## Which of the crystals that contain europium has the wanted maximum atomic spin moment

The target is a maximum atomic spin moment of 6.65 μB, within 0.01 μB. There are 13 crystals that contain europium to choose from. Candidates are calculated one by one, using PBE+U in VASP. We start from known values. Earlier calculations give the volume per atom of all candidates, listed here.

```
candidate       structure  volume per atom (Å³)
EuGaSn               Cmcm                 28.08
Eu2BIO3            P2_1/c                 19.63
EuTi4O9              Pmmn                 13.36
Eu3SiGe              Cmmm                 30.19
Sr3Eu2Rh14B10        Fmmm                 13.94
Sr11Eu3Sn3As12         R3                 30.11
Eu3Al2Ni6           Im-3m                 17.22
EuIr4P4          P4_2/nmc                 16.16
Eu4SiGeS8          Pmc2_1                 25.07
Sr2Eu3Ge10          P-3m1                 25.50
Eu2YCo13C2         P6/mmm                 13.00
Eu3Pd5Si             Imma                 21.39
EuBrCl               Pnma                 27.92
```

Earlier results cover crystals that contain europium. In them, the maximum atomic spin moment is mostly larger where the volume per atom is larger. This helps decide which candidate to try.

The first calculation is for Eu2BIO3. It gives a maximum atomic spin moment of 6.73 μB.

The value is too high. The next crystal, EuTi4O9, has a smaller volume per atom: 13.36 Å³. It gives 6.65 μB.

That is close enough to 6.65 μB. So this crystal is the answer. It took two runs.